The question addressed here is which of 8 crystals of space group Fm-3m has a maximum zone-centre phonon frequency without LO shift of 182.1 cm⁻¹, within 8.0 cm⁻¹. The maximum zone-centre phonon frequency without LO shift is calculated with SevenNet-0+D3(BJ) in SevenNet for one candidate at a time. Earlier calculations have already provided the volume per atom for every candidate, and these values are collected below.

| candidate | volume per atom (Å³) |
|---|---|
| Cs2PdF6 | 20.2 |
| Ba2NbAlO6 | 12.9 |
| Ba2TiPbO6 | 14.3 |
| Ba2ZrTiO6 | 13.9 |
| Na3As | 21.5 |
| NaTi2BiO6 | 11.5 |
| Ba2TaAlO6 | 12.8 |
| Ba2HfTiO6 | 13.7 |

Earlier results for crystals of space group Fm-3m show that those with a larger volume per atom mostly have a lower maximum zone-centre phonon frequency without LO shift, and this trend guides the choice of candidates.

1. The search opens with Cs2PdF6, for which the maximum zone-centre phonon frequency without LO shift comes to 585.2 cm⁻¹.
2. The result is too high, so a candidate with a larger volume per atom is needed, and Na3As, at 21.5 Å³, gives 184.0 cm⁻¹.

This crystal is therefore the one that was sought, and the search ends here.